**Effective hole mass of GaInSeS (single layer) as a function of biaxial strain in its plane**

This section records a search for the biaxial strain in its plane at which the effective hole mass of GaInSeS (single layer) equals 0.62 mₑ to within 0.01 mₑ. All runs used PBEsol in GPAW. Calculations are possible at -0.75, 0, +0.75 and +1.5 % only, and at no other setting.

I started at 0 %, which gives 0.70 mₑ.

This is above the target. To learn which way to go, I made a second run at +1.5 % and obtained 0.62 mₑ.

That result lies close enough to the target of 0.62 mₑ, and the search stops after two runs.